This brief searches 9 crystals that contain germanium for one whose density is 6.62 g/cm³, to within 0.40 g/cm³. Each candidate is calculated in turn with PBEsol, using the unnamed plane-wave code.

The known values of the mean atomic mass for all candidates are as follows.

```
candidate     structure  mean atomic mass (u)
Ge2Sb2Te5         P-3m1                114.09
Mg2Ge      antifluorite                 40.41
GeSe           GeS type                 75.80
BaGaGeH            P3m1                 70.17
Rb2GeF6           Fm-3m                 39.73
SiGe3                Cm                 61.49
Hf3Ge            I4/mmm                152.03
HfGe          CsCl type                125.56
Os2Ge              Imm2                151.03
```

For crystals that contain germanium, earlier results suggest that the mean atomic mass and the density tend to rise together. Candidates with a higher mean atomic mass are therefore expected to have a higher density.

We start with Hf3Ge, which gives 12.93 g/cm³.

This is too high, so a crystal with a lower mean atomic mass is tried next: GeSe, whose mean atomic mass is 75.80 u. It gives 6.04 g/cm³.

Since the value is too low, we turn to Ge2Sb2Te5, with a higher mean atomic mass of 114.09 u. The result is 6.54 g/cm³.

This crystal meets the target within the tolerance, which ends the search after three runs.